This section looks for the share of Te replaced by S at which the volume per atom of ZnTe (wurtzite) is 19.255 Å³, within 0.400 Å³. All runs use PBEsol in VASP 6.6.1. The accessible settings are limited to 0, 16.7, 66.7, 83.3 and 100 %, and no intermediate values can be run.

A first run at 0 % yields 27.944 Å³. With the first run at the end of the available range and its result too high, all remaining candidates lie on one side. 66.7 % is tried next and gives 21.812 Å³. A straight line through the last two runs reaches the target at about 95 %. The nearest available setting is 100 %, which gives 19.244 Å³. This meets the target of 19.255 Å³ within the tolerance, and no further runs are needed after three runs.